The task is to find the pressure at which AlGaPN (R3m) has a volume per atom of 15.2 Å³, within 0.1 Å³, using PET-OMat-S in UPET 0.3.1. Calculations are available only at the following settings: 0, 2.5, 5 and 10 GPa.

Starting at 0 GPa, the value comes out as 15.4 Å³.

It is known that pressure lowers the volume per atom. As the value is too high, the search moves to 2.5 GPa and obtains 15.1 Å³.

The result meets the target of 15.2 Å³ within the tolerance, so no further run is needed. The search took two runs.

Interpolation between the runs places exactly 15.2 Å³ at about 1.67 GPa.